Strain along [100] under uniaxial stress as a handle on the uniaxial stress of Zn6TeS5 (Cm)

Using PBE in VASP, we vary the strain along [100] under uniaxial stress for Zn6TeS5 (Cm) until its uniaxial stress comes to -0.77 GPa, within 0.20 GPa. Only the settings -2, -1, +1 and +2 % are available for runs.

At +2 %, the first result is 1.64 GPa.

The current result is too high. We know that more stretching needs more tensile stress, so we move to -1 %, and the value there is -0.82 GPa.

This result is close enough to -0.77 GPa, so we stop here.